## The minimum direct gap of crystals that contain gallium and a search for a target value

We search 11 crystals that contain gallium for one with a minimum direct gap of 1.571 eV. A deviation of up to 0.100 eV is accepted. Each candidate is calculated in turn with HSE06 in the unnamed code. Before these calculations, the structures were relaxed with another method. That method was PBEsol.

Before the search, the mean atomic mass is known for all candidates. Here are the values.

| candidate | mean atomic mass (u) |
|---|---|
| La3Lu3Ga2O10 (Fmm2) | 68.9 |
| Sc2AlGa2N5 (I-4m2) | 32.6 |
| Ga2SbAs (F-43m) | 84.0 |
| GaInO3 (Pnma) | 46.5 |
| Al5GaN6 (P3m1) | 24.1 |
| Ga4Te3Se3 (Pm) | 89.9 |
| Al2GaSb3 (P3m1) | 81.5 |
| Sc5GaN6 (P-6m2) | 31.5 |
| Sr4AlGa3Si4H4 (P3m1) | 43.9 |
| Y3ScGa2N6 (Cm) | 44.6 |
| Ga2AsP (F-43m) | 61.3 |

We use a rule from earlier results for crystals that contain gallium. In these crystals, the minimum direct gap mostly falls as the mean atomic mass rises. So a higher mean atomic mass points to a smaller minimum direct gap. The first candidate is Al5GaN6. Its minimum direct gap comes out at 4.793 eV. This is above the target. A higher mean atomic mass should help. Al2GaSb3 has a mean atomic mass of 81.5 u, and its result is 1.278 eV. This result is too low. A crystal with a lower mean atomic mass is tried next. That is La3Lu3Ga2O10, with a mean atomic mass of 68.9 u. It gives 1.569 eV. This value is close enough to 1.571 eV. The search is complete after three runs.